Which of 11 crystals of space group P-6m2 has an elastic constant C11 of 210 GPa, within 10 GPa? The elastic constant C11 is calculated with LDA in CP2K, one candidate at a time.

The volume per atom of each candidate, known from earlier calculations, is listed below.

\begin{tabular}{lr}
\hline
candidate & volume per atom (Å³) \\
\hline
YAlN2 & 13.5 \\
Ga2SeS & 22.2 \\
GaInS2 & 22.8 \\
GaSe & 23.7 \\
CdSiS2 & 20.8 \\
CrMoS4 & 16.0 \\
In3Br2Cl & 30.8 \\
LaAlGa & 23.2 \\
B4PN3 & 10.4 \\
TiMoS4 & 17.2 \\
GaB3P2N2 & 13.2 \\
\hline
\end{tabular}

Within crystals of space group P-6m2, earlier results show volume per atom and elastic constant C11 mostly moving in opposite directions, a larger volume per atom with a lower elastic constant C11. This guides the search. The search starts with Ga2SeS, which gives 112 GPa. The value lies below the target, so CdSiS2 is chosen for its smaller volume per atom, 20.8 Å³. It yields 82 GPa. The rule of thumb fails for CdSiS2, whose result lies further from the target. The volume per atom is not the only factor. Since the result was too low, we chose TiMoS4, with a smaller volume per atom of 17.2 Å³. It gave 208 GPa. This meets the target within the tolerance, so the search ends here with this crystal.